A screen of crystals of space group P3_121 by density

The aim is to find, among 9 crystals of space group P3_121, a crystal whose density is 4.786 g/cm³ to within 0.200 g/cm³. Candidates were calculated one after another using LDA in GPAW. The known mean atomic masses of the candidates are as follows.

```
candidate  mean atomic mass (u)
TiO2                         27
SnO2                         50
GeO2                         35
BeF2                         16
Ga2O3                        37
CdTe                        120
SiO2                         20
Al2O3                        20
Te                          128
```

Within crystals of space group P3_121, the mean atomic mass and the density have mostly risen together in earlier results, those with a higher mean atomic mass having a higher density. The next candidate is chosen accordingly. For Al2O3, the first candidate, the calculated density is 2.848 g/cm³. The next candidate is SnO2, selected for its higher mean atomic mass of 50 u, since the previous value was too low. Its result is 5.653 g/cm³. Linear estimate from the last two points: target at a mean atomic mass of about 41 u. Closest remaining candidate: Ga2O3, at 37 u. Result: 4.764 g/cm³. This crystal meets the target within the tolerance and is the one sought.